This record addresses the following question: at which biaxial strain in the (001) plane does the mean nearest-neighbour distance of FeCo (Cmmm) reach 2.365 Å, within 0.003 Å? The answer is determined by calculations with PBEsol in GPAW. The search is restricted to the computed settings, namely -3, -2, -1 and 0 %.

The search begins at −2 %, where the result is 2.390 Å. As stretching a crystal usually moves its atoms apart, and the value obtained so far was too high, the search continued with −3 %. The result was 2.365 Å. The result is close enough to 2.365 Å, so no further runs are needed. The search took two runs.